**Finding the biaxial strain in the (0001) plane at which MgZnO2 (R-3m) reaches a target mean nearest-neighbour distance**

At which biaxial strain in the (0001) plane does the mean nearest-neighbour distance of MgZnO2 (R-3m) reach 2.1447 Å, within 0.0020 Å? Calculations with PBE in VASP should answer this. The choice is limited to -2, -1, 0, +1 and +2 %. Settings in between can't be run.

We start at 0 % and get 2.1345 Å.
So far the result is too low. We know that stretching a crystal usually moves its atoms apart. That points to +2 %, which gives 2.1568 Å.
A straight line through the last two runs reaches the target at about +0.9 %. The nearest available setting is +1 %, which gives 2.1456 Å.
That matches 2.1447 Å within the tolerance, so no more runs are needed.